The target is a volume per atom of 27.804 Å³ for Pb2SeS (P2/m), within 0.050 Å³, and the setting to find is the biaxial strain in the (010) plane. The runs used PET-MAD-S 1.6 in UPET 0.3.1. We can only run the calculations at -1, 0, +1 and +2 %.

Starting at 0 % gives 28.134 Å³. The value so far is too high. Since stretching a crystal usually gives it more volume, the next run was -1 %, which gave 27.819 Å³. This lies within the tolerance of the target, which ends the search.